Calculations with LDA in CP2K 2026.2 are made for one candidate after another, to find which of 10 sheets that contain selenium has a minimum direct gap of 2.40 eV within 0.07 eV.

For each candidate, previous calculations provide the mean nearest-neighbour distance, as shown below.

```
candidate                    form  mean nearest-neighbour distance (Å)
In2SeS        parallel, S over Se                                2.563
AlSe                     5 layers                                2.440
Bi2Sb4Te3Se6             2 layers                                2.861
Ga3Te2Se                 2 layers                                2.485
GePb3Se4             single layer                                2.725
Mo3Se2S4                 2 layers                                2.410
ZrSnSe3S             single layer                                2.595
Al2TeSe                  2 layers                                2.530
GeSnSe2S2            single layer                                2.492
Ga2SeS               single layer                                2.376
```

Previous calculations on sheets that contain selenium show a tendency for the minimum direct gap to be smaller when the mean nearest-neighbour distance is larger, and this informs the selection.

First, GeSnSe2S2 is calculated, giving 0.38 eV. This is too low, so a crystal with a smaller mean nearest-neighbour distance is taken next: Ga2SeS, whose mean nearest-neighbour distance is 2.376 Å. It gives 2.35 eV. This crystal is the one sought, and the search ends here.